Among 13 silicon vacancies, a crystal with a defect formation energy of 2.409 eV (tolerance 0.300 eV) is sought. Each candidate is calculated separately with SevenNet-0 in SevenNet 0.13.0.

For each candidate, the outward shift of the neighbours from earlier calculations is as follows.

| candidate | crystal structure | defect | mean outward shift of neighbours (Å) |
|---|---|---|---|
| Si9Ge5 | C2 | Si vacancy (site 2 of 5), cell of 27 atoms | -0.20 |
| Si3Ge2 | C2/m | Si vacancy (site 3 of 3), cell of 29 atoms | -0.23 |
| Si3Ge3N8 | R-3m | Si vacancy (4-fold site), cell of 27 atoms | 0.22 |
| SiO2 | P4_2/mnm | Si vacancy, cell of 23 atoms | 0.12 |
| Nb3WSi8 | Immm | Si vacancy (site 3 of 3), cell of 35 atoms | -0.02 |
| Si5SnC6 | R3 | Si vacancy (site 3 of 3), cell of 23 atoms | 0.18 |
| Si9Ge | R3m | Si vacancy (site 6 of 9), cell of 39 atoms | -0.17 |
| Co3NiSi8 | Pmmm | Si vacancy (next to 3 Co, 1 Ni and 6 Si), cell of 23 atoms | -0.02 |
| Rh3Si2 | P-3m1 | Si vacancy, −1% biaxial strain in the (0001) plane, cell of 29 atoms | -0.03 |
| Si5Ge | P3m1 | Si vacancy (site 7 of 10), cell of 35 atoms | -0.17 |
| Si5Ge7 | Cm | Si vacancy (site 1 of 5), cell of 35 atoms | -0.27 |
| CoPt3Si4 | Pm | Si vacancy (next to 1 Co and 5 Pt), cell of 31 atoms | 0.06 |
| TaSiC2 | R3m | Si vacancy, cell of 27 atoms | 0.35 |

Among silicon vacancies, a larger outward shift of the neighbours has mostly gone with a higher defect formation energy in earlier results. The next candidate is chosen on this basis.

Candidate 1: the Si vacancy in Si5Ge7. Calculated defect formation energy: 1.446 eV.

Since the value falls short of the target, the search moves to a larger outward shift of the neighbours. The Si vacancy in Si3Ge2, at -0.23 Å, gives 1.833 eV.

Below target. Selecting a larger outward shift of the neighbours: the Si vacancy in Si9Ge5, outward shift of the neighbours -0.20 Å, result 1.892 eV.

To raise the result, the Si vacancy in Si5Ge is chosen, whose outward shift of the neighbours is larger (-0.17 Å). Its value is 2.289 eV.

The search is complete: the crystal sought has been identified after four runs.